LDA calculations in CP2K 2026.2, one candidate at a time, seek a volume per atom of 21.540 Å³ (within 0.900 Å³) among 10 crystals of three elements.

The mean atomic mass of each candidate is already known:

```
candidate  structure  mean atomic mass (u)
Si5Ge2C        P-42m                  37.2
Cd3Te2Se        C2/m                 111.9
Sn2SeS3         P3m1                  68.8
Ti4V3N7         C2/m                  31.6
SbTeI           P3m1                 125.4
Ga2CdTe4         I-4                 108.9
VTeSe          P-3m1                  85.8
Y2In5N7         R-3m                  60.7
GaInTe2       I4/mcm                 109.9
TiSiO4          Cmmm                  23.3
```

Among crystals of three elements, those with a higher mean atomic mass have mostly had a larger volume per atom in earlier results, and the choice of candidates follows this. The search starts with SbTeI, whose volume per atom comes out as 34.462 Å³. Since the value is too high, the search moves to a lower mean atomic mass: Y2In5N7 (60.7 u), giving 12.810 Å³. The last two results, joined by a straight line, reach the target at a mean atomic mass of about 86.8 u. Of the remaining crystals, VTeSe with 85.8 u is closest. It gives 21.748 Å³. The value falls inside the tolerance, so the search stops with this crystal.